In this example we had 10 crystals of four elements and wanted to find one with a density of 8.62 g/cm³, within 0.20 g/cm³. We calculated the density with rev-vdW-DF2 in CP2K, one candidate at a time. For every candidate, the mean atomic mass was known in advance. It is given in the table below.

| candidate | structure | mean atomic mass (u) |
|---|---|---|
| TaMoTe2S2 | P3m1 | 99.4 |
| TiWMo2S8 | Pm | 56.7 |
| TaSbAs2F2 | P-6m2 | 81.8 |
| AlGa2In3N6 | Cm | 49.6 |
| ZrTiCN | R3m | 41.3 |
| Li5PS4Cl2 | Amm2 | 22.1 |
| CuCSN | R3m | 30.4 |
| PtIrSiGe | Pm | 122.0 |
| W3MoTe4S4 | Pm | 107.2 |
| HfWTe2S2 | P-6m2 | 113.6 |

From earlier results we knew that, for crystals of four elements, the density mostly rose with the mean atomic mass. So when we needed a higher density, we looked at candidates with a higher mean atomic mass.

Our first calculation was for TiWMo2S8, which gave 5.13 g/cm³. Since the value was too low, the next candidate needed a higher mean atomic mass. We took TaMoTe2S2 (99.4 u), which gave 7.35 g/cm³. A straight line through the last two results put the target at a mean atomic mass of about 123.8 u. Of the candidates left, PtIrSiGe came nearest (122.0 u), and it gave 12.95 g/cm³. Using a linear estimate from the last two results, we expected the target at a mean atomic mass of about 104.5 u. Among the remaining candidates, W3MoTe4S4 was nearest, at 107.2 u. It gave 8.01 g/cm³. A straight line through the last two results gave about 109.0 u for the mean atomic mass we needed. The closest candidate still available was HfWTe2S2, at 113.6 u, and it gave 8.34 g/cm³. At this point the search stopped without a match. Based on the results so far and the rule that guided the search, the crystal we wanted should have had a mean atomic mass between 113.6 u and 122.0 u, but none of the untried candidates fell in that range. The closest result came from HfWTe2S2, with 8.34 g/cm³.